We seek the biaxial strain in the (0001) plane at which Al2InN3 (P-3m1) has a density of 5.678 g/cm³ (tolerance 0.020 g/cm³). The density is calculated with PBE, using GPAW. Only -2, -1, 0, +1 and +2 % may be used as settings for the runs.

We start at −1 % and obtain 5.965 g/cm³. At present the value is too high. It is known that stretching a crystal usually lowers its density, so the search moves to 0 %. This gives 5.864 g/cm³. A straight line through the last two runs reaches the target at about +1.8 %. The nearest available setting is +2 %, which gives 5.670 g/cm³. The result agrees with the target of 5.678 g/cm³ within the tolerance, so no further runs are needed.